In this example we have 14 crystals of two elements and want to find one whose maximum zone-centre phonon frequency without LO shift is 131 cm⁻¹, within 10 cm⁻¹. The maximum zone-centre phonon frequency without LO shift is calculated for one candidate at a time, using PBE+D3(BJ) in CP2K.

The mean nearest-neighbour distance of each candidate is already known from earlier calculations, and the table below lists it.

```
candidate     structure  mean nearest-neighbour distance (Å)
CeO2           fluorite                               2.3583
CsI           rock salt                               3.8599
InP         zinc blende                               2.5584
Al3Cu            I4/mmm                               2.7339
Li2Se      antifluorite                               2.5465
SnSb          rock salt                               3.0673
ZnS            wurtzite                               2.3327
BiSb                R3m                               3.0228
CdTe           wurtzite                               2.8299
SrSi2            P6/mmm                               2.6563
AlP         zinc blende                               2.3612
ZnTe        zinc blende                               2.6456
CuSe             P4/nmm                               2.4355
SrSe          rock salt                               3.1138
```

For crystals of two elements, earlier results suggest that a larger mean nearest-neighbour distance usually goes together with a lower maximum zone-centre phonon frequency without LO shift. This gives us a useful hint about which candidate to try next.

The first candidate is CdTe, and the calculation gives a maximum zone-centre phonon frequency without LO shift of 147 cm⁻¹. This is too high, so we next try a crystal with a larger mean nearest-neighbour distance: BiSb, whose mean nearest-neighbour distance is 3.0228 Å. It gives 125 cm⁻¹. With this result we have found the crystal we were after, and no further calculations are needed. In total, the search for 131 cm⁻¹ took two runs.